Here is a search problem. Which of these 9 crystals of two elements has a density of 3.23 g/cm³ to within 0.10 g/cm³? We answer it with MACE 0.3.16 at the MACE-MPA-0 level, one candidate after another.

The table below gives the mean atomic mass of each candidate, which is known beforehand.

```
candidate     structure  mean atomic mass (u)
CaZn2            P6/mmm                  56.9
Mg3Au             P-6m2                  67.5
CaTe           P6_3/mmc                  83.8
NbSi2          fluorite                  49.7
TiAl3            P4/mmm                  32.2
Si7Sn             P-43m                  39.4
Ti2Ru      antifluorite                  65.6
Ge2C               P3m1                  52.4
AgI           rock salt                 117.4
```

For crystals of two elements, earlier results show the mean atomic mass and the density mostly rising together, so a higher mean atomic mass suggests a higher density. That guides our choice. Our first calculation is for NbSi2, and it gives a density of 4.41 g/cm³. Since the result exceeds the target, the next candidate has a lower mean atomic mass. This is TiAl3 (32.2 u), which gives 3.28 g/cm³. This crystal meets the target, and we have found it after two runs.